## Looking for a target minimum direct gap among crystals of three elements

This search goes through 9 crystals of three elements to find one with a minimum direct gap of 1.468 eV, within 0.200 eV. The minimum direct gap is calculated for one candidate at a time, using GLLB-SC in GPAW. Before these calculations, all structures were relaxed with PBEsol. Here are the candidates with their known mean atomic mass:

| candidate | mean atomic mass (u) |
|---|---|
| AlBN2 (P-4m2) | 16 |
| CdZnS2 (R3m) | 60 |
| ZrSi2C3 (P6_3mc) | 31 |
| AlB2N3 (P3m1) | 15 |
| Hf3TiO8 (C222) | 59 |
| RuAsS (P2_1/c) | 69 |
| TiPdSn (half-Heusler) | 91 |
| Mg3CdF8 (Pmmm) | 28 |
| ZnCdTe2 (I-42d) | 108 |

In earlier results for crystals of three elements, the crystals with a smaller minimum direct gap were mostly the ones with a higher mean atomic mass, so we use the mean atomic mass to guide the search.

We start with CdZnS2, which gives 2.656 eV.

Too high, so the next candidate should have a higher mean atomic mass. We take TiPdSn (91 u) and get 1.401 eV.

This is close enough to the target of 1.468 eV, so the search ends with this crystal after two runs.